The aim is a surface energy of 2.81 J/m² (within 0.07 J/m²) among 10 films that contain scandium. PET-OMAD-S calculations in UPET treat one candidate at a time. The table below lists the mean nearest-neighbour distance of each candidate, known from earlier calculations.

| candidate | crystal structure | film | mean nearest-neighbour distance (Å) |
|---|---|---|---|
| YScInN3(010) | Imm2 | 9.5 Å | 2.257 |
| ScAuSi(11-20) | P-6m2 | 4.2 Å | 2.598 |
| Y2ScInN4(11-20) | R-3m | 5.0 Å | 2.181 |
| Sc2GaN3(10-10) | P-3m1 | 8.2 Å | 2.018 |
| YSc2InN4(100) | I-4m2 | 6.9 Å | 2.217 |
| ScHfSi(11-20) | P6_3/mmc | 9.3 Å | 2.789 |
| YScAlN3(11-20) | P3m1 | 8.0 Å | 2.070 |
| LiScTe4(001) | P2_1/c | 13.9 Å | 2.801 |
| ScZrGa2Ge2(010) | Amm2 | 9.7 Å | 2.736 |
| YSc2AlN4(010) | Cm | 4.7 Å | 2.043 |

Within films that contain scandium, previous results link a larger mean nearest-neighbour distance mostly to a lower surface energy. The next candidate is chosen with this in mind.

First in line is YSc2InN4(100), with a surface energy of 1.05 J/m².

Next is Sc2GaN3(10-10), whose mean nearest-neighbour distance of 2.018 Å is smaller. Its result is 2.80 J/m².

This identifies the crystal sought, which concludes the search.